### Search among crystals that contain vanadium for a set density

This entry records a search among 13 crystals that contain vanadium for one with a density of 5.65 g/cm³, within 0.20 g/cm³. Candidates are calculated one after another with PET-MAD-S 1.6, using UPET 0.3.1.

Each candidate's mean atomic mass is available beforehand and is given in the table.

```
candidate    structure  mean atomic mass (u)
VInS2O2           Cmmm                 43.65
Ti2VSiC2        P6_3mc                 33.13
TiVSi3Ge            C2                 42.62
VW2MoSi8          P2/m                 61.60
TaNb2V3N6         P31m                 50.30
V2Al            I4/mmm                 42.96
VSiC2              R3m                 25.76
Hf2NbVSi4         Pmmm                 76.65
NbVMoSi6            P2                 45.37
V3B3N8             P-6                 21.24
HfVZn6          P4/mmm                 77.71
Ti2VCN2           Imm2                 31.12
V2W        cubic Laves                 95.24
```

Earlier results for crystals that contain vanadium show that those with a higher mean atomic mass mostly have a higher density, which guides the choice of candidate.

First, TaNb2V3N6 is calculated: 7.09 g/cm³.

The value is above the target. The next candidate has a lower mean atomic mass: Ti2VSiC2, at 33.13 u, which gives 4.80 g/cm³.

Drawing a straight line through the two latest results gives a mean atomic mass of about 39.50 u. TiVSi3Ge, with 42.62 u, is the nearest of those remaining and gives 5.20 g/cm³.

On a linear estimate, the target corresponds to a mean atomic mass near 53.30 u. Among the remaining crystals NbVMoSi6 is closest, at 45.37 u, and its result is 5.63 g/cm³.

This is the crystal being sought, so the search ends here.